The task is to find, among 10 crystals of space group P3m1, one whose volume per atom equals 15.6 Å³ within 0.6 Å³. Calculations with MACE-MPA-0 in MACE are done one candidate at a time.

Each candidate is listed with its mean atomic mass, which is known beforehand.

```
candidate   mean atomic mass (u)
Ta2NbVC2                    88.3
In2SbP                      95.6
NbMo7N8                     54.8
MgGeSbN                     58.2
Al3In3P2N4                  45.3
CoRu                        80.0
Al4B4As3N5                  27.9
AlGaIn2P4                   56.3
AlBiAsP                     85.5
AlGa2SbN2                   52.7
```

Earlier results for crystals of space group P3m1 show a pattern. Those with a higher mean atomic mass mostly have a larger volume per atom. This guides the choice of candidates.

We begin with AlGaIn2P4. The result is 23.7 Å³.

This is too high. The next candidate should have a lower mean atomic mass. We take Al4B4As3N5, with a mean atomic mass of 27.9 u. It gives 12.0 Å³.

This is too low. The next candidate should have a higher mean atomic mass. We take Al3In3P2N4, with a mean atomic mass of 45.3 u. It gives 16.0 Å³.

The calculation for Al3In3P2N4 gives 16.0 Å³, which meets the target of 15.6 Å³. This required three runs.